Using VASP with r2SCAN, we search for the pressure at which the minimum direct gap of KTaS3 (R3m) equals 1.702 eV within 0.030 eV. Calculations are possible at 0, 2, 4, 6 and 8 GPa, but not at any setting in between.

Starting at 0 GPa, we obtain 1.997 eV.

At the extreme setting the value is too high. With no setting further out to try, the search has to continue on the opposite side, and 2 GPa is the next candidate. Its result is 1.834 eV.

A straight line through the last two runs reaches the target at about 3.6 GPa. The nearest available setting is 4 GPa, which gives 1.693 eV.

This is within the tolerance, so the search stops here.